The question here is which of 11 crystals of space group P1 has a formation energy of -2.3407 eV/atom, within 0.0900 eV/atom. The formation energy was calculated with PBE in CP2K 2026.2, for one candidate at a time.

The following table lists the volume per atom of each candidate, taken from earlier calculations.

```
candidate       volume per atom (Å³)
PtSi3P2                         17.4
GeSnSb4S8                       29.4
SiGeS3O                         22.2
Al12BiSb2As3P6                  23.9
AlGa4InAs3P3                    23.3
YScSiGeO7                       12.9
TaNb3P4                         16.1
GeSnSb4Te8                      35.4
GeSnSb4Se8                      30.4
PtSn3P2                         23.9
AlGa2In3Sb6                     33.4
```

In earlier results for crystals of space group P1, the volume per atom and the formation energy mostly rise together, so that a larger volume per atom goes with a higher formation energy. We use this to pick candidates.

For the first candidate, PtSn3P2, the calculation yields a formation energy of -0.1954 eV/atom. Since the result is too high, we moved to a smaller volume per atom and calculated YScSiGeO7 (12.9 Å³), obtaining -2.8416 eV/atom. The linear estimate based on the last two results is a volume per atom of about 15.0 Å³. We therefore calculated TaNb3P4, whose volume per atom of 16.1 Å³ is the closest among those left, and obtained -1.0375 eV/atom. We ended the search at this point. Both the values obtained so far and the rule used to pick candidates indicate that the wanted crystal should have a volume per atom between 12.9 Å³ and 16.1 Å³. No candidate left untried lies in this window. The nearest value came from YScSiGeO7 (-2.8416 eV/atom).